For ScAl2Ga3N6 (Cm), the share of Ga replaced by In is varied until the lattice parameter c equals 7.6717 Å within 0.0200 Å. Each run uses PET-OMat-S in UPET. For this search, runs are limited to 0, 33.3, 66.7 and 100 %.

A first calculation at 66.7 % gives 7.9627 Å. Too high. A second run at 100 % is needed to see which way the value moves. It gives 8.1402 Å. By a linear estimate through the last two points, the target lies at about 12 %. The next run uses 0 % and yields 7.6773 Å. The result matches 7.6717 Å within the tolerance. The search ends here.